The question is at which biaxial strain in the (100) plane the density of Ti2NiIrSi2 (Pmn2_1) reaches 8.03 g/cm³, within 0.01 g/cm³. Calculations with CHGNet 0.3.0 in the chgnet package are used to answer it. It should be recorded that runs were possible at -3, -1.5, 0, +1.5 and +3 % and at no other settings.

The initial run at 0 % returned 7.93 g/cm³. The present result is too low, and because stretching a crystal usually lowers its density, the appropriate side of the range is clear. The next run, at -3 %, returned 8.03 g/cm³. The result agrees with the target of 8.03 g/cm³ within the tolerance, so no further runs are needed. The search took two runs.